Which of 10 crystals of space group Amm2 has a Young's modulus of 214 GPa, within 9 GPa? The candidates were calculated one at a time with PET-OMat-S in UPET to answer this.

Known from earlier work, the mean nearest-neighbour distance of each candidate appears in the table below.

```
candidate	mean nearest-neighbour distance (Å)
Mg4GaInAg2S8	2.429
La2Ga4FeNi	2.646
VWB2	2.059
In8As5P3	2.621
TiAl3CoNiRh2	2.556
ZrHf2MoO8	2.092
Zr3TiN2	2.191
Cd2Hg2TeSeS2	2.647
Co3Cu3W2	2.509
Ni2CuAu3Sn2	2.622
```

Among crystals of space group Amm2, a larger mean nearest-neighbour distance has mostly gone along with a lower Young's modulus in earlier results, which served as a guide in this search.

1. The first calculation, for Ni2CuAu3Sn2, gives a Young's modulus of 71 GPa.
2. Being too low, the result leads to Co3Cu3W2, a candidate with a smaller mean nearest-neighbour distance of 2.509 Å. Its calculation gives 209 GPa.

The value is close enough to 214 GPa to identify this crystal as the one sought, after two runs.